The density of AlAs (zinc blende) should come to 3.532 g/cm³, give or take 0.008 g/cm³. We vary the biaxial strain in the (111) plane and compute the density with WC in SIESTA 5.4.2. We can only run the calculations at -1, 0, +1 and +2 %.

We start at -1 %. The result is 3.687 g/cm³. Because stretching a crystal usually lowers its density, a result that is too high calls for a move toward +1 %. That run gives 3.580 g/cm³. The linear estimate is about +1.9 %. We use +2 %, the nearest setting, and obtain 3.528 g/cm³. That is close enough to 3.532 g/cm³. The search stops after three runs.

The following table gives every run in sequence.

```
strain (%)	density (g/cm³)
-1	3.687
1	3.580
2	3.528
```